We look for the biaxial strain in the (100) plane that gives TaNb3O8 (C222) a density of 6.70 g/cm³, within 0.02 g/cm³, using r2SCAN calculations in VASP. Keep in mind that calculations are possible at -2, -1, 0, +1 and +2 % only.

Starting at -1 %, the result is 6.89 g/cm³. So far the result is too high, and it is known that stretching a crystal usually lowers its density. The search therefore continues with 0 % and obtains 6.80 g/cm³.

Drawing a straight line through the last two results gives an estimate of about +1.1 %. We run at +1 %, the nearest available setting, and get 6.71 g/cm³. Since this is within the tolerance, no further runs are needed. In total the search took three runs.